## Setting the band gap of Al2SeS (P-6m2) by varying the biaxial strain in the (0001) plane

Which biaxial strain in the (0001) plane gives Al2SeS (P-6m2) a band gap of 0.96 eV, allowing 0.01 eV? The answer comes from calculations with revPBE+D3(BJ), run in CP2K 2026.2. Runs can only be done at 0, +0.75, +1.5 and +2.25 %. Nothing in between is available.

A first run at 0 % gives a value of 1.09 eV.

With the first run at an extreme setting giving too high a value, there was only one way to go, and +0.75 % was run next, giving 1.04 eV.

From a linear estimate through the last two points, the target lies near +1.95 %. The closest available setting, +2.25 %, yields 0.96 eV.

The target of 0.96 eV is met within the tolerance, and the search finishes after three runs.